At which pressure does the lattice parameter b of VCoSe4 (Cmmm) come to 7.86 Å, within 0.01 Å? I tried to answer this with AM05 calculations in VASP 6.6.1. The settings available to me were limited to 0, 2.5, 5, 7.5 and 10 GPa.

The first calculation, at 0 GPa, comes out at 8.08 Å. So far the value was too high. It is well established that pressure usually shortens the lattice parameters, so the next setting to try was 5 GPa, and it gave 7.96 Å. A straight line through the last two runs reaches the target at about 9.2 GPa. The nearest setting available is 10 GPa, and it gives 7.86 Å. This falls within the tolerance, and I stopped there.

Laid out in one place, and in the order in which they were made, the runs look like this.

| pressure (GPa) | b (Å) |
|---|---|
| 0 | 8.08 |
| 5 | 7.96 |
| 10 | 7.86 |